To find the pressure for which the lattice thermal conductivity at 300 K of AlBSbP (P3m1) equals 77.9 W/(m K) within 0.4 W/(m K), we run a series of PBEsol calculations in VASP 6.6.1. We can run calculations at 3, 6, 9 and 12 GPa, and at no other settings.

At 12 GPa, the starting point, the result is 57.8 W/(m K).

With the first run already at an end of the range and its value too low, there was just one direction left to go. Moving that way to 6 GPa gave 76.8 W/(m K).

The last step went the right way but not far enough, so we continue to 3 GPa. It gives 77.9 W/(m K).

Since this lies within the tolerance, no further runs are needed.